Target: a density of 4.591 g/cm³ for Ti2VSi3 (Amm2), within 0.005 g/cm³. The biaxial strain in the (010) plane is varied in r2SCAN runs with VASP 6.6.1. Calculations can be done at -1, -0.5, 0, +0.5 and +1 % and at no other settings.

Starting at -0.5 % gives 4.628 g/cm³. The current result is too high. This points to +0.5 %, because stretching a crystal usually lowers its density, and the run at +0.5 % gives 4.578 g/cm³.

The target lies between the results at -0.5 % and +0.5 %, so the next run is at 0 %, between them: 4.603 g/cm³. The results for 0 % and +0.5 % lie on either side of the target 4.591 g/cm³, but neither is within tolerance. The closest is 0 % at 4.603 g/cm³. A straight line between the two results reaches the target at about +0.24 %.